Among 9 crystals that contain tin, which one has a minimum direct gap of 3.63 eV, within 0.02 eV? I find out with rev-vdW-DF2 calculations in CP2K, one crystal at a time. All calculations start from structures relaxed with another method, r2SCAN+D3(BJ).

The following table gives the known mean atomic mass of every candidate.

```
candidate    structure  mean atomic mass (u)
HfSn3S8          P-3m1                    66
PtSnSe3S            Pm                    97
Hf2Sn2Se5S3         Cm                    90
Sn4SeS7           P3m1                    65
ZrSnSeS3          P3m1                    64
Hf4TiSnS12         P-1                    70
Zr2HfSnS8           Cm                    61
BaSnF4          P4/nmm                    55
Sn2SeS3           P3m1                    69
```

In earlier results for crystals that contain tin, the mean atomic mass and the minimum direct gap mostly move in opposite directions: a higher mean atomic mass usually means a smaller minimum direct gap. I let this guide the search.

1. Starting with HfSn3S8, I find 0.61 eV.
2. I need a higher value, so I go to a crystal with a lower mean atomic mass. For BaSnF4, with 55 u, I get 3.62 eV.

This is the crystal I was after, which ends the search.